### Biaxial strain in the (100) plane required for a target strain normal to the plane in Co2PdPtO4 (C2/m)

Goal: a strain normal to the plane of -1.473 % for Co2PdPtO4 (C2/m), within 0.200 %, set by biaxial strain in the (100) plane. All runs are PET-OMAD-S calculations in UPET 0.3.1. The available settings are limited to -3, -1.5, +1.5 and +3 %. No other values can be run.

A first calculation at -1.5 % yields 0.784 %.

The value is too high. Since a crystal that is stretched in a plane usually gets thinner across it, the next run uses +1.5 %, which gives -0.762 %.

From a straight line through the last two points, the target lies near +2.9 %. At +3 %, the nearest setting, the result is -1.472 %.

With this result inside the tolerance, the search ends. It took three runs.